Which pressure yields a mean nearest-neighbour distance of 1.957 Å (within 0.002 Å) for GaInO3 (I4/mcm)? We answer with PBEsol calculations in VASP 6.6.1. The set of possible settings consists of 0, 3, 6, 9 and 12 GPa and nothing in between.

We begin with 0 GPa. The result is 1.989 Å. We know that pressure usually brings the atoms closer together. With the current value too high, this points to 3 GPa, which yields 1.980 Å. A linear estimate puts the target at about 10.7 GPa. The closest available setting is 12 GPa, which yields 1.958 Å. With this run the target 1.957 Å is met within the tolerance. The search is complete after three runs.